Among 13 crystals of space group Pm-3n, I looked for one with a volume per atom of 18.7 Å³, within 1.0 Å³, calculating one at a time with PBE in VASP 6.6.1.

The mean atomic mass was already known for every candidate, as listed below.

\begin{tabular}{lr}
\hline
candidate & mean atomic mass (u) \\
\hline
Hf & 178.5 \\
K & 39.1 \\
Ge3S & 62.5 \\
MoH3 & 24.7 \\
SiC & 20.0 \\
Si3B & 23.8 \\
BeH3 & 3.0 \\
P & 31.0 \\
Y & 88.9 \\
Au & 197.0 \\
Sm3Ta & 158.0 \\
GeCl3 & 44.7 \\
Ni3O & 48.0 \\
\hline
\end{tabular}

The guide here was a trend from earlier results for crystals of space group Pm-3n, in which a higher mean atomic mass mostly comes with a larger volume per atom.

First up was BeH3, with a result of 4.4 Å³. Since the result was too low, I moved to a crystal with a higher mean atomic mass, Ni3O (48.0 u), and got 10.7 Å³. Drawing a straight line through the last two points suggests a mean atomic mass of roughly 105.1 u. The closest remaining candidate is Y, at 88.9 u, which gave 33.7 Å³. Going by a straight line through the last two results, a mean atomic mass of about 62.2 u should hit the target. That made Ge3S, with 62.5 u, the next choice, and it gave 19.6 Å³. The target is met by Ge3S, with 19.6 Å³, and the search needed four runs.